This search determines which of 10 crystals that contain niobium reaches a maximum zone-centre phonon frequency without LO shift of 579.8 cm⁻¹ within 9.0 cm⁻¹. The maximum zone-centre phonon frequency without LO shift is obtained with PET-MAD-S 1.6 in UPET, for one candidate per run. The bulk modulus of each candidate, known from earlier calculations, is listed below.

| candidate | structure | bulk modulus (GPa) |
|---|---|---|
| TaNb5Sb6 | Cm | 114 |
| Nb5C2N3 | R-3m | 264 |
| ZrHfNbN3 | Imm2 | 231 |
| Nb6CN2 | P312 | 217 |
| HfNb2MoN4 | Cm | 237 |
| TaNb5P6 | Imm2 | 170 |
| Ta3NbC4 | Pmmm | 247 |
| NbMoN2 | Imm2 | 233 |
| HfTi2NbN4 | P2/m | 245 |
| Nb4AlSiN2 | P-6m2 | 198 |

Selection rule, valid for crystals that contain niobium: a higher bulk modulus mostly indicates a higher maximum zone-centre phonon frequency without LO shift, according to earlier results. For Nb5C2N3, the first crystal calculated, the maximum zone-centre phonon frequency without LO shift comes out as 609.5 cm⁻¹. To lower the result, Ta3NbC4 is chosen, whose bulk modulus is lower (247 GPa). Its value is 609.4 cm⁻¹. Above target. Selecting a lower bulk modulus: HfNb2MoN4, bulk modulus 237 GPa, result 661.5 cm⁻¹. The value for HfNb2MoN4 deviates from the trend expected from its bulk modulus. Factors other than bulk modulus evidently contribute. The search goes on. Since the value exceeds the target, the search moves to a lower bulk modulus. Nb6CN2, at 217 GPa, gives 578.1 cm⁻¹. The search is complete: the crystal sought has been identified after four runs.